### Determination of the pressure at which CaLaTi2O6 (Fm-3m) attains a specified mean nearest-neighbour distance

This entry determines, by calculations with PBE in the unnamed plane-wave code, the pressure that brings the mean nearest-neighbour distance of CaLaTi2O6 (Fm-3m) to 2.1166 Å within 0.0010 Å. The available runs are limited to the settings 0, 1.5, 3, 4.5 and 6 GPa.

At 0 GPa, the starting point, the result is 2.1223 Å. The search has so far produced a value that is too high. Because pressure usually brings the atoms closer together, it proceeds to 3 GPa, where the result is 2.1110 Å. A straight line through the last two runs reaches the target at about 1.5 GPa. The nearest available setting, 1.5 GPa, gives 2.1166 Å. This falls within the tolerance of the target, so the search ends.

All runs are summarised in the table below, in chronological order.

```
pressure (GPa),mean nearest-neighbour distance (Å)
0,2.1223
3,2.1110
1.5,2.1166
```